The question for this part of the work was at what biaxial strain in the (100) plane the effective electron mass of BaZr2PbO6 (Cm) comes to 0.720 mₑ, within 0.002 mₑ. We answered it with mBJ calculations in VASP 6.6.1. Before these calculations, the crystal structures had been relaxed with PBEsol. The calculations could only be carried out at -2.25, -1.5, -0.75 and 0 %, so the answer has to be read from these settings.

The first run, at 0 %, gave 0.813 mₑ.

After the first run, made at an extreme of the range, came out too high, the direction of the search was fixed, and the following run at -1.5 % produced 0.720 mₑ. This lies within the tolerance, so the search ended here after two runs.